### Finding the pressure that gives Ag5I2F3 (Immm) a chosen lattice parameter c

We look for the pressure at which Ag5I2F3 (Immm) has a lattice parameter c of 17.4470 Å, within 0.0300 Å, using MACE-MPA-0+D3(BJ) in MACE. We can run the calculations at 0, 1.5, 3 and 4.5 GPa, and at no other settings.

We start at 0 GPa and obtain 18.1266 Å.
So far the result is too high, and pressure usually shortens the lattice parameters. That points to 1.5 GPa as the next setting. It gives 17.8504 Å.
From the last two runs, a linear estimate places the target at about 3.7 GPa. At 3 GPa, the nearest available setting, we obtain 17.6461 Å.
A straight line through the last two runs reaches the target at about 4.5 GPa. The nearest available setting is 4.5 GPa, which gives 17.4577 Å.
The result lies within the tolerance, and the search is done after four runs.